Finding the strain along [1-100] under uniaxial stress that gives InGe2SbTe5 (P3m1) the wanted volume per atom

The goal is to find the strain along [1-100] under uniaxial stress at which the volume per atom for InGe2SbTe5 (P3m1) comes to 31.82 Å³, within 0.03 Å³. I ran rVV10 calculations in the unnamed plane-wave code at several settings. We can only run at -3, -1.5, 0, +1.5 and +3 %, which means the closest match among those is the best we can report.

At 0 %, the first calculation comes out at 31.51 Å³. The value so far is too low. Since stretching a crystal usually gives it more volume, the next setting to try is +3 %, which gave 31.81 Å³. This one is inside the tolerance, which ends the search.